We look for the pressure at which Li2CuCl3 (P-3m1) has a mean nearest-neighbour distance of 2.4443 Å, within 0.0060 Å, and run PBEsol calculations in GPAW to find it. For this question, the data set offers runs at 0, 3, 6 and 9 GPa and nowhere else.

A first run at 0 GPa returns 2.5235 Å. The value so far is too high. Since pressure usually brings the atoms closer together, the search moves to 6 GPa, which gives 2.4433 Å. The target, 2.4443 Å, is reached within the tolerance, and the search stops. Interpolating the results, we estimate that exactly 2.4443 Å occurs at about 5.93 GPa.